Search log for Sc3Zn2AlO8 (R-3m): which biaxial strain in the (0001) plane gives a volume per atom of 11.08 Å³, with a tolerance of 0.02 Å³? Each point is a PET-MAD-S 1.6 calculation in UPET. Only -1, 0, +1 and +2 % are available as settings for the runs.

Run 1, at 0 %, comes out at 11.24 Å³. Because stretching a crystal usually gives it more volume, a value that is too high means stepping toward -1 %. Result: 11.09 Å³. Close enough to 11.08 Å³. Done after two runs.